# Dependence of the lattice parameter b of Ba2LaTaO6 (C2/m) on the pressure

Which pressure brings the lattice parameter b of Ba2LaTaO6 (C2/m) to 5.935 Å, within 0.008 Å, was established by successive r2SCAN calculations with the unnamed plane-wave code. Calculations are available only at 0, 2.5, 5 and 10 GPa, so the search is confined to these settings.

Starting at 2.5 GPa, the calculation gives 6.051 Å.
It is known that pressure usually shortens the lattice parameters. As the result so far was too high, the search continued with 5 GPa, yielding 6.010 Å.
The straight line connecting the two latest results crosses the target at about 9.6 GPa, and the nearest available choice, 10 GPa, gives 5.934 Å.
That result falls within the tolerance, which brought the search to an end.